Among 11 crystals of space group P-6m2 that contain silver, we search for a density of 8.163 g/cm³, with a tolerance of 0.300 g/cm³. The density is calculated for one candidate after another, with PBEsol in VASP. We already know the mean atomic mass for all candidates. The table shows these values.

```
candidate  mean atomic mass (u)
Zn7Ag                     70.69
Sc2AgSnN4                 46.56
Ag4Bi3Sb                 147.52
Ag2AuPd                  129.78
Sc2AgSiN4                 35.24
In4Ag                    113.43
NiAgRh6                   98.00
InAg4Bi                  125.88
NiAgIr6                  164.99
Cu3Ag3Sn2                 93.96
Sc2AgGeN4                 40.80
```

For crystals of space group P-6m2 that contain silver, earlier results show that the mean atomic mass and the density mostly rise together. So a higher mean atomic mass points to a higher density. I chose candidates with this in mind.

1. For Ag2AuPd, the first candidate, we get 13.334 g/cm³.
2. Since the result is too high, we look for a lower mean atomic mass. Zn7Ag has 70.69 u. Its result is 8.233 g/cm³.

This is within the tolerance of the target. So this is the crystal we were looking for.